## A target band gap among films that contain cadmium

We have 11 films that contain cadmium and want one whose band gap is 1.71 eV, plus or minus 0.07 eV. One candidate at a time, we calculate it with LDA in GPAW.

So before starting, here is the mean nearest-neighbour distance of each candidate, as found in earlier calculations.

| candidate | crystal structure | film | mean nearest-neighbour distance (Å) |
|---|---|---|---|
| CdTe(10-10) | – | 12 Å, Te at the surface | 2.74 |
| Cd3Te2Se(11-20) | P3m1 | 6.7 Å | 2.64 |
| CdSe(110) | rock salt | 6.0 Å | 2.73 |
| ZnCd2SeS2(010) | Cm | 8.0 Å | 2.34 |
| Zn2CdSe3(11-20) | P3m1 | 6.1 Å | 2.40 |
| Cd2Pb3S5(001) | – | 15 Å, Cd at the surface | 2.72 |
| MgCdO2(001) | – | 8 Å, Cd at the surface | 2.09 |
| Li3Al5Cd2(110) | – | 11 Å, Cd at the surface | 2.73 |
| CdHgTeS(11-20) | P3m1 | 6.5 Å | 2.52 |
| CdF2(110) | fluorite | 11.2 Å | 2.25 |
| CdS(001) | rock salt | 13.5 Å | 2.63 |

So for films that contain cadmium, the earlier results suggest a rule: when the mean nearest-neighbour distance is larger, the band gap is mostly smaller. We use that to pick candidates.

So we try CdS(001) first, and the band gap is 0.00 eV.

We're under the target, so the next candidate should have a smaller mean nearest-neighbour distance. ZnCd2SeS2(010) has 2.34 Å, and it comes out at 1.66 eV.

So this crystal is the match, and the search ends after two runs.